Among 11 crystals that contain molybdenum, the search looks for one whose longitudinal speed of sound comes to 5.4 km/s, give or take 0.1 km/s, calculating candidates one by one with PET-OMat-S in UPET.

Each candidate comes with a known mean atomic mass, collected in the table below.

```
candidate	structure	mean atomic mass (u)
TaNbCo12Mo2	P-6m2	73
CrMoO6	P4/mmm	30
TiMoCN	P4/mmm	42
W2Mo2Si7Ge	P4mm	69
W5Mo2	C2/m	159
AlRu2Mo	Heusler	81
Zr2Ru3MoSi3	Amm2	74
Ti2Mo2CN3	P3m1	43
CrMo3N4	P-6m2	49
Cr4W3MoN8	P-3m1	60
TiV3Mo8	P-4m2	81
```

Past results for crystals that contain molybdenum suggest that a higher mean atomic mass mostly comes with a lower longitudinal speed of sound. The search leans on that tendency when picking candidates. The calculation begins with AlRu2Mo and returns 5.9 km/s. The value lies above the target. A higher mean atomic mass is needed, and W5Mo2, with 159 u, gives 5.3 km/s. With that, the target of 5.4 km/s is met within the tolerance, and the search has found its crystal after two runs.